We look among 11 crystals that contain oxygen for a volume per atom of 11.410 Å³, within 0.200 Å³. The volume per atom is computed for a single candidate at a time, using PBE in Quantum ESPRESSO. For each candidate, the table shows its known mean atomic mass.

\begin{tabular}{lr}
\hline
candidate & mean atomic mass (u) \\
\hline
Be5CdO6 (Cm) & 21.12 \\
AuHO (Fddd) & 71.33 \\
Ba2InReO6 (Fm-3m) & 67.17 \\
Na2Sr6BiSbO12 (R-3) & 49.75 \\
SnSiO4 (I4\_1/a) & 35.13 \\
ZrHfNb2O8 (P2/m) & 48.63 \\
Zr2HfNbO8 (P-4m2) & 48.49 \\
GaBiO3 (C2/m) & 65.34 \\
Li7AgO4 (P-43m) & 18.37 \\
ScAlN2O8 (C2) & 19.00 \\
Mg2SnO4 (Imma) & 33.05 \\
\hline
\end{tabular}

The choice follows a trend seen in earlier results for crystals that contain oxygen. In these crystals, the volume per atom mostly rises with the mean atomic mass. A higher mean atomic mass usually means a larger volume per atom.

First up is Ba2InReO6, with a volume per atom of 14.389 Å³.

To bring the value down, we need a lower mean atomic mass. SnSiO4 has 35.13 u and gives 10.147 Å³.

A linear estimate puts the ideal mean atomic mass at about 44.67 u. Among those left, Zr2HfNbO8 is nearest with 48.49 u. It gives 11.281 Å³.

That matches the target of 11.410 Å³. The search ends here, after three runs.